Tuning the band gap of Al2AsP (R3m) by biaxial strain in the (0001) plane

Target: band gap of Al2AsP (R3m) equal to 1.803 eV, within 0.002 eV. The biaxial strain in the (0001) plane needed is found from r2SCAN+D4 calculations in VASP. Prior to these calculations, all structures had been relaxed with PBE. The available settings are limited to -1.5, -0.75, 0, +0.75 and +1.5 %.

The first run is made at −1.5 %. Result: 1.599 eV. Since the first run, at the outermost setting, came out too low, the search is confined to the settings on one side of it. The next run, at 0 %, gave 1.745 eV. The linear estimate is about +0.60 %. Nearest setting: +0.75 %. Result: 1.799 eV. Further in the same direction, at +1.5 %, a value of 1.808 eV is found. Neither +0.75 % nor +1.5 % gives a result within the tolerance, although the target of 1.803 eV lies between their results and no setting exists between the two. Closest result: 1.799 eV, for +0.75 %. The target would be reached at about +1.08 % on a straight line between the two results.